### Search among crystals that contain germanium for a target band gap

Target: a band gap of 5.1 eV (within 0.1 eV) among 12 crystals that contain germanium. Candidates are calculated one at a time with PBE0@PBE using GPAW. The crystal structures were relaxed beforehand with PBEsol. Candidates listed with their known mean atomic mass:

| candidate | mean atomic mass (u) |
|---|---|
| SiGe5N8 (R-3m) | 35.95 |
| SiGe3C4 (P-43m) | 36.75 |
| Si21Ge2Sn (Cm) | 35.57 |
| ZrSi2GeO8 (I-4m2) | 29.00 |
| Mg2SiGeN4 (Pc) | 25.67 |
| GeSnO4 (P-42_1m) | 42.56 |
| Zr2SiGeO8 (Pm) | 34.26 |
| Si2GeSn3N8 (Pm) | 42.64 |
| K2Ag2SiGeO6 (C2) | 40.89 |
| GeO2 (Pa-3) | 34.88 |
| Na8GeSnO6 (P1) | 29.45 |
| ZrSi4GeSn2O16 (Fmmm) | 32.07 |

Earlier results for crystals that contain germanium show that those with a higher mean atomic mass mostly have a smaller band gap. This trend guides the choice of candidates, and it applies only to crystals that contain germanium. The search begins with K2Ag2SiGeO6, whose band gap comes out at 3.4 eV. Below target, so a lower mean atomic mass is needed. ZrSi4GeSn2O16, at 32.07 u, gives 5.1 eV. This matches the target of 5.1 eV within the tolerance, so the crystal is the one looked for.